We now ask which of 16 crystals of space group C2 has a mean nearest-neighbour distance of 1.63 Å, within 0.04 Å. The mean nearest-neighbour distance is calculated with r2SCAN in VASP 6.6.1, one candidate at a time. Below, the candidates are listed with their mean atomic mass, which we know beforehand.

| candidate | mean atomic mass (u) |
|---|---|
| Mg3ZnC4N8 | 18.65 |
| Lu2Y2SO5 | 63.98 |
| SiO2 | 20.03 |
| Al3Mo3SiGe2 | 60.24 |
| Zr3HfSe7S | 86.42 |
| SiGe3O8 | 31.16 |
| SiGe2SnO8 | 35.00 |
| HfSi2GeO8 | 36.27 |
| ZrHfTi2Si6Ge2 | 56.60 |
| HfTiSi3Ge | 63.87 |
| Zn2Ge2AsP3 | 55.48 |
| Mg2Ge2Sb3As | 79.26 |
| Ag2HgSnSe2S2 | 94.64 |
| Pb3As2O8 | 69.19 |
| CuAgHgSnTe4 | 125.14 |
| Si8GeSn3 | 54.45 |

For crystals of space group C2, earlier results suggest a simple trend: the mean atomic mass and the mean nearest-neighbour distance tend to rise together, so a higher mean atomic mass mostly means a larger mean nearest-neighbour distance. We let this trend guide the search.

1. For Lu2Y2SO5, the first crystal we calculate, the mean nearest-neighbour distance is 2.23 Å.
2. Since the value is too high, the next candidate should have a lower mean atomic mass. We take SiGe3O8, with 31.16 u, which gives 1.69 Å.
3. The last two results give a linear estimate. The target should lie at a mean atomic mass of about 27.51 u. Among those left, SiO2 is closest at 20.03 u. It yields 1.61 Å.

That matches the target of 1.63 Å, so this is the crystal we wanted, and the search is complete after three runs.